The aim is to find the pressure at which Cs2PbO3 (Cmc2_1) attains a lattice parameter c of 6.0428 Å (tolerance 0.0070 Å). Calculations with PBEsol in VASP 6.6.1 are used to answer this. Only the settings 0, 1, 2 and 4 GPa are accessible to the calculations.

Starting at 0 GPa, the value obtained is 6.0879 Å.
At this stage the result is too high. It is known that pressure usually shortens the lattice parameters. The search therefore moves to 2 GPa, where the value is 6.0088 Å.
The straight line through the previous two results meets the target at about 1.1 GPa. Taking the nearest available setting, 1 GPa, the value obtained is 6.0476 Å.
The value is sufficiently close to the target of 6.0428 Å, and the search is complete after three runs.